Crystals that contain rhodium: screening by Drude plasma energy

Which of 10 crystals that contain rhodium has a Drude plasma energy of 4.1 eV, within 0.1 eV? To answer this, the Drude plasma energy is computed for each candidate in turn, with r2SCAN in the unnamed plane-wave code.

Earlier calculations give the following values of Fermi velocity for the candidates.

```
candidate          mean Fermi velocity (×10⁵ m/s)
NbCuRhRu (P4mm)                             4.434
RhRu (P3m1)                                 4.837
CuRh (P3m1)                                 3.521
TaRhRu2 (P4/mmm)                            4.853
NbAlRhW (P4mm)                              3.102
NbNi2Rh (P4/mmm)                            2.516
Al2RhIr (Heusler)                           4.646
AlCuRh2 (Pmm2)                              4.798
RhIr (R-3m)                                 6.306
AgRh3 (P4/mmm)                              4.085
```

Earlier results for crystals that contain rhodium show that a higher Fermi velocity mostly goes with a higher Drude plasma energy. This tendency guided the choice of candidates. The first candidate is RhRu, with a calculated Drude plasma energy of 7.8 eV. Since the result is too high, NbAlRhW is chosen next for its lower Fermi velocity of 3.102 ×10⁵ m/s. Its calculated value is 4.2 eV. This crystal is therefore the one sought.